At which pressure does the lattice parameter a of WP2 (C2/m) come to 8.458 Å, within 0.004 Å? This is answered with PBE in CP2K 2026.2. Runs are available only at 0, 1.5, 3, 4.5 and 6 GPa.

A first run is made at 0 GPa. The result is 8.532 Å. The next run uses 1.5 GPa and gives 8.512 Å. This choice follows from the last result, which was too high, and from the fact that pressure usually shortens the lattice parameters. A linear estimate from the last two runs puts the target near 5.6 GPa. The closest available setting is 6 GPa, which gives 8.458 Å. This meets the target of 8.458 Å within the tolerance. The search is complete.